For 11 crystals of three elements, the question is which one has a transverse speed of sound of 4.29 km/s within 0.10 km/s. Runs use PET-MAD-S 1.6 with UPET 0.3.1, one crystal at a time. The table lists the mean nearest-neighbour distance of every candidate, taken from earlier calculations.

| candidate | mean nearest-neighbour distance (Å) |
|---|---|
| Al3GaP4 (P-43m) | 2.368 |
| MoGeC2 (R3m) | 1.995 |
| ZnPbS2 (R-3m) | 2.681 |
| Sc5AlN6 (C2/m) | 2.170 |
| Ta3Nb2C5 (C2/m) | 2.219 |
| Zr2TiAl (P4/mmm) | 2.997 |
| HfSnC2 (P-4m2) | 2.180 |
| TiRu2Mo (P4/mmm) | 2.644 |
| GaIn2Se3 (Immm) | 2.864 |
| Zr4SiGe7 (Cm) | 2.668 |
| Y2AlN3 (Immm) | 2.225 |

In earlier results for crystals of three elements, those whose mean nearest-neighbour distance is larger mostly have a lower transverse speed of sound. The selection follows this rule, restricted to crystals of three elements.

The first candidate is Sc5AlN6, with a transverse speed of sound of 6.24 km/s.

This is too high, so a crystal with a larger mean nearest-neighbour distance is next: Zr4SiGe7, with 2.668 Å. It gives 3.20 km/s.

The next candidate, Al3GaP4, has a smaller mean nearest-neighbour distance of 2.368 Å and gives 4.15 km/s.

Drawing a straight line through the last two results gives a mean nearest-neighbour distance near 2.324 Å. Y2AlN3, with 2.225 Å, is the closest left and gives 4.50 km/s.

The search did not find the wanted crystal. Its mean nearest-neighbour distance should fall between 2.225 Å and 2.368 Å, going by the rule followed and the results from four runs. No candidate left untried lies in that interval. The closest result was for Al3GaP4, with 4.15 km/s.